For TiN (rock salt), the biaxial strain in the (110) plane is sought that gives a mean nearest-neighbour distance of 2.127 Å, with a tolerance of 0.001 Å. All runs use PBE in CP2K. Only the settings -1.5, -0.75, 0, +0.75 and +1.5 % are available for the calculations.

Starting at 0 %, the calculation yields 2.124 Å. At this stage the result is too low, and stretching a crystal usually moves its atoms apart. Setting +1.5 % is therefore run next. It gives 2.131 Å. On a linear estimate the target lies at about +0.64 %. Of the settings available, +0.75 % is nearest. It gives 2.127 Å. This meets the target of 2.127 Å: at +0.75 % the result is 2.127 Å, after three runs in all.

All calculations performed are summarised in the following table, in chronological order.

| strain (%) | mean nearest-neighbour distance (Å) |
|---|---|
| 0 | 2.124 |
| 1.5 | 2.131 |
| 0.75 | 2.127 |